Which biaxial strain in the (0001) plane brings the maximum zone-centre phonon frequency without LO shift of SnSe2 (CdI2 type) to 234.72 cm⁻¹, give or take 0.80 cm⁻¹? The calculations below, done with PBE+D3(BJ) in VASP, settle it. Settings other than -1, 0, +1 and +2 % could not be run, so only those values are covered.

The first run, at 0 %, gives 240.16 cm⁻¹.

To see which way to go from a value that is too high, a second run at +2 % is needed. It gives 229.42 cm⁻¹.

A straight line through the last two runs reaches the target at about +1.0 %. The nearest available setting is +1 %, which gives 234.26 cm⁻¹.

That is within tolerance of the target, so the search stops here.